We want the density of SnPbBi2O6 (R32) to equal 8.543 g/cm³, within 0.060 g/cm³. The setting we vary is the pressure. Each run is a PET-OMAD-S calculation in UPET. Only the following settings can be chosen for a run: 0, 2.5, 5 and 7.5 GPa.

The first run is at 0 GPa. It gives 8.418 g/cm³.

The current value is too low. Here the physics helps, since pressure raises the density. The next setting is therefore 2.5 GPa. It gives 8.716 g/cm³.

The search ends without a match. The target is 8.543 g/cm³. It lies between the results for 0 GPa and 2.5 GPa, which are neighbouring settings. Neither result is within the tolerance. 0 GPa comes closest, with 8.418 g/cm³. By linear interpolation, the target would be reached at about 1.0 GPa.